This section describes a search: at which strain along [0001] under uniaxial stress does the band gap of GaAlN2 (P3m1) come to 2.97 eV, within 0.01 eV? The calculations were done with PBE+D3(BJ), using GPAW 26.7.0. All structures used here were first relaxed with PBEsol. We can run the calculation at -1, 0, +1 and +2 %, and at no other setting.

At 0 %, the first calculation gives 2.88 eV. The value is below the target. With only one point we cannot tell the direction, so we try -1 % next and get 2.97 eV. The result lies within the tolerance, which completes the search after two runs.